Our aim is to tune the thickness of a film with (110) faces until the mean nearest-neighbour distance of BP (zinc blende) equals 1.9532 Å within 0.0020 Å, with every step computed using PBE in VASP 6.6.1. Runs can be made at 6.4, 11.3, 16.1 and 20.9 Å, but not at values in between or beyond these.

A first calculation at 16.1 Å returns 1.9470 Å.
Because the value falls short of the target and one point alone does not reveal the trend, we add a run at 6.4 Å, which yields 1.9157 Å.
Since the value moved away from the target, we reverse and try 20.9 Å, which gives 1.9520 Å.
Since this is within the tolerance, no further runs are needed, and the search ends after three runs.